Which share of Cr replaced by Nb gives Cr3Ga (Pm-3n) a density of states near the Fermi level of 1.23 states/eV per atom, allowing 0.03 states/eV per atom? The answer comes from calculations with PBEsol, run in GPAW 26.7.0. Runs can only be done at 0, 33.3, 83.3 and 100 %. Nothing in between is available.

We start at 83.3 % and obtain 1.11 states/eV per atom. The value is below the target. To find the direction, a second run is made at 100 %, giving 1.25 states/eV per atom. This meets the tolerance, which ends the search after two runs. Linear interpolation between the runs places an exact 1.23 states/eV per atom near 97.6 %.